Aim: find the share of Sr replaced by Ba at which SrMnO3 (P6_3/mmc) has a lattice parameter c of 9.190 Å, within 0.007 Å. The runs use PBE in VASP. Worth bearing in mind that runs are limited to 0, 25, 50, 75 and 100 %.

A first calculation at 25 % comes out at 9.244 Å. The value is above the target. With only one point the direction is unknown, so we try 75 %, which gives 9.316 Å.

The change was in the wrong direction, so 0 %, on the opposite side, is tried next. It gives 9.187 Å. That is near enough to 9.190 Å. Search finished after three runs.